# Choosing from crystals that contain scandium by Young's modulus

The question is which of 12 crystals that contain scandium has a Young's modulus of 342.22 GPa, within 10.00 GPa. The Young's modulus is calculated with PET-MAD-S 1.6 in UPET 0.3.1, one candidate at a time.

Earlier calculations already give the formation energy of every candidate. They are listed below.

```
candidate           formation energy (eV/atom)
ScZn3B (Pm-3m)                          0.1423
YSc4N5 (C2/m)                          -2.1428
Sc2InN3 (Immm)                         -1.4506
YSc4GaN6 (Cmmm)                        -1.7642
LiY6Sc (P-6m2)                          0.0962
YSc2In3N6 (P3m1)                       -1.0354
Sc2AlGaN4 (Cm)                         -1.4620
ScAl2GaN4 (P4mm)                       -1.2835
YSc2N3 (C2/m)                          -2.0887
Sc2TiAgN4 (P-6m2)                      -1.2254
YSc2InAs4 (I4/mmm)                     -1.1939
LuScInN3 (I4mm)                        -1.4178
```

Earlier results for crystals that contain scandium show that those with a higher formation energy mostly have a lower Young's modulus. I used this to choose the candidates.

For LiY6Sc, the first candidate, the result is 39.65 GPa. Too low. I moved to a lower formation energy with Sc2AlGaN4 (-1.4620 eV/atom), which gives 349.55 GPa. This is the crystal in question. The search is finished after two runs.